### Candidates among films that contain fluorine for a chosen ionisation energy

This entry records a search among 15 films that contain fluorine for one with an ionisation energy of 3.909 eV, within 0.200 eV. Candidates are calculated one after another with r2SCAN, using VASP 6.6.1. Structural relaxation was carried out separately, with PBE, before these values were calculated.

For reference, the table below lists the band gap of every candidate from previous calculations.

<table>
<tr><th>candidate</th><th>crystal structure</th><th>film</th><th>band gap (eV)</th></tr>
<tr><td>KF(001)</td><td>rock salt</td><td>16.3 Å</td><td>5.996</td></tr>
<tr><td>K3Ag2F5(001)</td><td>–</td><td>14 Å, Ag at the surface</td><td>2.148</td></tr>
<tr><td>BaZnPF(100)</td><td>P4/nmm</td><td>6.3 Å</td><td>1.045</td></tr>
<tr><td>RbF(001)</td><td>rock salt</td><td>17.2 Å</td><td>5.651</td></tr>
<tr><td>CsRbF2(11-20)</td><td>R-3m</td><td>8.4 Å</td><td>5.119</td></tr>
<tr><td>K2SiF6(110)</td><td>–</td><td>12 Å, F at the surface</td><td>7.781</td></tr>
<tr><td>K2SiBrF5(110)</td><td>–</td><td>12 Å, Br at the surface</td><td>2.281</td></tr>
<tr><td>CsRbClF(110)</td><td>P4mm</td><td>12.6 Å</td><td>5.345</td></tr>
<tr><td>Sr3Cl2F4(111)</td><td>–</td><td>10 Å, Cl at the surface</td><td>5.856</td></tr>
<tr><td>PbF2(001)</td><td>Pnma</td><td>15.7 Å</td><td>4.854</td></tr>
<tr><td>SnF2(001)</td><td>P4_12_12</td><td>10.6 Å</td><td>3.552</td></tr>
<tr><td>LuF3(11-20)</td><td>P-3m1</td><td>7.7 Å</td><td>7.492</td></tr>
<tr><td>Al4N3F3(100)</td><td>C2</td><td>16.4 Å</td><td>2.075</td></tr>
<tr><td>CaF2(111)</td><td>–</td><td>13 Å, F at the surface</td><td>7.480</td></tr>
<tr><td>BaSnF6(11-20)</td><td>R-3</td><td>7.6 Å</td><td>6.064</td></tr>
</table>

The choice is guided by earlier results for films that contain fluorine: in these, the ionisation energy is mostly higher where the band gap is larger. CsRbClF(110) is tried first and gives 6.106 eV. Since this lies above the target, the next candidate is K2SiBrF5(110), with a smaller band gap of 2.281 eV. It gives 4.313 eV. Drawing a straight line through the two latest results gives a band gap of about 1.591 eV. Al4N3F3(100), with 2.075 eV, is the nearest of those remaining and gives 4.896 eV. Al4N3F3(100) goes against the expected trend, moving the result away from the target. Other factors besides the band gap must matter. As the result is too high, the search moves to a smaller band gap, choosing BaZnPF(100) (1.045 eV). This gives 3.847 eV. This is the crystal that matches 3.909 eV, so the search finishes here.